**Finding the biaxial strain in the (001) plane that gives HfRh3 (Cu3Au type) a chosen density**

For HfRh3 (Cu3Au type) I look for the biaxial strain in the (001) plane at which the density comes to 13.653 g/cm³, within 0.020 g/cm³, using r2SCAN calculations in the unnamed plane-wave code. Keep in mind that the only settings I am able to compute are -3.6, -2.4, -1.2 and 0 %.

Starting at 0 %, I find 13.479 g/cm³. So far the result is too low, and I know that stretching a crystal usually lowers its density. That points me to −2.4 %. It gives 13.809 g/cm³. A straight line through the last two runs reaches the target at about −1.3 %. The nearest setting available is −1.2 %, which gives 13.643 g/cm³. This is close enough to the target of 13.653 g/cm³, and the search ends after three runs.